# Finding the thickness of a film with (11-20) faces that gives Zn3HgS4 (P3m1) the wanted mean nearest-neighbour distance

At which thickness of a film with (11-20) faces does the mean nearest-neighbour distance of Zn3HgS4 (P3m1) reach 2.2686 Å, within 0.0020 Å? I ran PET-OMAD-S calculations in UPET to find out. Calculations were possible at 3.9, 5.8, 7.7 and 9.6 Å, and at no other settings.

At 9.6 Å the result is 2.3067 Å. The value from the first run is too high, and that run used the end setting of the range. So the only settings worth trying are on the opposite side. With 7.7 Å the result is 2.2944 Å. The value is closer but not there yet, so 5.8 Å is next. It gives 2.2912 Å. Good direction, too small a step. At 3.9 Å the result is 2.2684 Å. That is within the tolerance, so the search stops here.